Among 8 crystals that contain tellurium, we look for one whose effective hole mass comes to 0.190 mₑ, allowing 0.020 mₑ either way. We calculate the effective hole mass with PBE in VASP, one crystal at a time. Before we begin, it helps to look at the minimum direct gap of each candidate. The values come from earlier calculations and are shown below.

| candidate | minimum direct gap (eV) |
|---|---|
| Pb3TeSeS (Cm) | 0.6 |
| Zn3Te2Se (Imm2) | 0.9 |
| CdHg5Te6 (C2) | 0.7 |
| Ge3Te2S (P-3m1) | 0.4 |
| Mg5Te2S3 (I-4m2) | 2.0 |
| Zn2Cd4Te3Se3 (Cm) | 0.5 |
| SrZnTeO (Cmcm) | 1.4 |
| InTlTe2 (I4/mcm) | 0.8 |

When we choose among the candidates, a pattern from earlier results helps. In crystals that contain tellurium, those with a larger minimum direct gap mostly also have a larger effective hole mass.

Our first choice is SrZnTeO, and the calculation gives 0.246 mₑ. Since the value exceeds the target, the next candidate should have a smaller minimum direct gap. The calculation for Zn3Te2Se, whose minimum direct gap is 0.9 eV, gives 0.181 mₑ. This matches the target of 0.190 mₑ, so this crystal is the one we were looking for. The search took two runs.